From a set of 12 sheets that contain selenium, a crystal with an electron affinity of 4.9 eV, within 0.1 eV, is to be found. For this, LDA calculations in CP2K are carried out on one candidate after another. For each candidate, the band gap has already been calculated. The values are as follows.

| candidate | form | band gap (eV) |
|---|---|---|
| InBiSe3 | 2 layers | 0.34 |
| BiSbTeSe2 | 3 layers | 0.41 |
| Bi3SbTeSe5 | single layer | 0.69 |
| Bi3SbTe3Se3 | single layer | 0.46 |
| Bi2Se3 | parallel, Se over a deeper Se | 0.42 |
| AlSe | 3 layers | 1.26 |
| Zr3Se4S2 | single layer | 0.42 |
| ZrSe2 | 2 layers | 0.19 |
| SnSe2 | 4 layers | 0.42 |
| GeSnSe2S2 | single layer | 0.22 |
| BiAs3Te4Se2 | single layer | 0.67 |
| Sb4Se5S | single layer | 0.82 |

Among sheets that contain selenium, earlier results indicate that a larger band gap mostly goes with a smaller electron affinity. The search uses this as a guide. For Sb4Se5S, the first candidate, the result is 4.5 eV. The result lies below the target. Moving to a smaller band gap, the next candidate is BiAs3Te4Se2 (0.67 eV), which gives 4.4 eV. The result for BiAs3Te4Se2 moved away from the target, contrary to the rule of thumb, which shows that the band gap is not the only factor. The search continues. To bring the result up, a candidate with a smaller band gap is needed. The next calculation is for BiSbTeSe2, with a band gap of 0.41 eV, and gives 4.9 eV. This lies within the tolerance, and the crystal is accordingly the one being looked for.